Calculations with MACE-MPA-0+D3(BJ) in MACE were used to establish the strain along [1-100] under uniaxial stress at which LiNbO3 (R3c) attained a mean nearest-neighbour distance of 1.921 Å, with a tolerance of 0.001 Å. The grid of settings comprised -3, -2, -1 and 0 % only.

The search began at 0 %, where the value was 1.934 Å. The result was too high. It is known that stretching a crystal usually moves its atoms apart. The search therefore moved to -2 %, and this run gave 1.924 Å. From the last two points, a linear estimate put the target at roughly -2.6 %. The closest setting, -3 %, was used next and gave 1.921 Å. The result met the target of 1.921 Å within the tolerance, so no further runs were made.